This entry records a search for the biaxial strain in the (0001) plane at which BN (P6_3/mmc) attains a mean nearest-neighbour distance of 1.436 Å to within 0.002 Å, using vdW-DF-cx in VASP. For this question the available runs cover -1, 0, +1 and +2 % only.

Starting at 0 %, the calculation gives 1.451 Å. The value so far is too high, and since stretching a crystal usually moves its atoms apart, the next setting to try is −1 %, which gives 1.436 Å. With this the result falls inside the tolerance, so no further runs are needed.